**Search over biaxial strain in the (010) plane for a target strain normal to the plane in GeSnSb4Se8 (Cm)**

This section determines the biaxial strain in the (010) plane at which GeSnSb4Se8 (Cm) has a strain normal to the plane of −0.42 %, within 0.05 %, using PBEsol in GPAW 26.7.0. Calculations can only be run at -3, -1.5, +1.5 and +3 %.

A first run at −1.5 % results in 0.30 %.

Because a crystal that is stretched in a plane usually gets thinner across it, a value that is too high calls for a move toward +1.5 %. The run there gives −0.24 %.

According to a straight line through the last two runs, about +2.5 % should meet the target. The run at +3 %, the closest setting, gives −0.40 %.

Since the result falls within the tolerance of the target, the search ends.